Which of 12 crystals that contain zirconium reaches a maximum zone-centre phonon frequency without LO shift of 543.9 cm⁻¹? A deviation of up to 20.0 cm⁻¹ is accepted. The candidates are calculated one after the other, using PBE in VASP.

Earlier calculations give the mean nearest-neighbour distance for every candidate. The table lists them.

| candidate | structure | mean nearest-neighbour distance (Å) |
|---|---|---|
| Ca2ZrTiO6 | Amm2 | 2.004 |
| ZrTiGe2O6 | Fm-3m | 2.131 |
| ZrHf3O8 | P1 | 2.083 |
| Zr3HfO8 | P-4m2 | 2.076 |
| ZrAlAg2BO6 | R3m | 1.797 |
| ZrHfGe2O6 | P4/mmm | 2.221 |
| ZrTiSi2 | Pmn2_1 | 2.545 |
| Zr2HfTiO8 | I-42m | 1.990 |
| Zr3HfS8 | P-42m | 2.542 |
| ZrSO | P4/nmm | 2.384 |
| ZrSi3 | I4/mmm | 2.691 |
| ZrHf2SnO8 | Amm2 | 2.053 |

The choice of candidates relies on earlier results for crystals that contain zirconium. There, the maximum zone-centre phonon frequency without LO shift mostly falls as the mean nearest-neighbour distance rises. Those with a larger mean nearest-neighbour distance mostly have a lower maximum zone-centre phonon frequency without LO shift.

1. The first calculation is for Zr2HfTiO8. The result is 723.6 cm⁻¹.
2. The last result is too high. A crystal with a larger mean nearest-neighbour distance is next. This is ZrHfGe2O6, with a mean nearest-neighbour distance of 2.221 Å. It gives 838.1 cm⁻¹.
3. With ZrHfGe2O6, the value moved the wrong way. So the mean nearest-neighbour distance alone does not decide the outcome. Since the value is too high, ZrTiSi2 follows. Its mean nearest-neighbour distance of 2.545 Å is larger. The calculation gives 418.6 cm⁻¹.
4. The target should lie near a mean nearest-neighbour distance of 2.448 Å, by a straight line through the last two results. ZrSO has 2.384 Å, the nearest value left. The calculation gives 550.0 cm⁻¹.

This is the crystal looked for. The search concludes.